For LaCd (CsCl type), the share of Cd replaced by Hg was varied to bring the volume per atom to 30.092 Å³, within 0.020 Å³. Each run was a PET-MAD-S 1.6 calculation in UPET. For this question, the available settings were 0, 33.3, 66.7 and 100 %, and each run used one of these values.

At 100 %, the first calculation gave 29.663 Å³. With the first result too low at the outermost setting, only one direction was left to search. I then ran 33.3 %, and it gave 29.943 Å³. Moving in the same direction, the next run was made at 0 %, further on than before. It gave 30.089 Å³. As this was close enough to 30.092 Å³, the search was finished.